We searched for the pressure that brings the electronic permittivity of WSe2 (P6_3/mmc) to 13.45 within 0.03, calculating each setting with PBE+D3(BJ) in the unnamed plane-wave code. Calculations are available only at 0, 0.5, 1, 1.5 and 2 GPa, so the answer is limited to these settings.

The first run, at 0 GPa, gives 13.06. With the first run at an extreme setting giving too low a value, there was only one way to go, and 0.5 GPa was run next, giving 13.22. By a linear estimate from the last two results the target lies near 1.22 GPa, so the next run was at 1 GPa, the closest available, giving 13.37. From a straight line through the two latest points, the target should lie at about 1.27 GPa. The closest setting, 1.5 GPa, gives 13.50. No setting meets the tolerance. The target of 13.45 lies between the results at the neighbouring settings 1 GPa and 1.5 GPa, but neither is close enough. The nearest is 1.5 GPa, with 13.50, and a straight line between the two results reaches the target at about 1.31 GPa.

Taken together, the runs described above are shown in the table below in the sequence in which they were done.

| pressure (GPa) | electronic relative permittivity |
|---|---|
| 0 | 13.06 |
| 0.5 | 13.22 |
| 1 | 13.37 |
| 1.5 | 13.50 |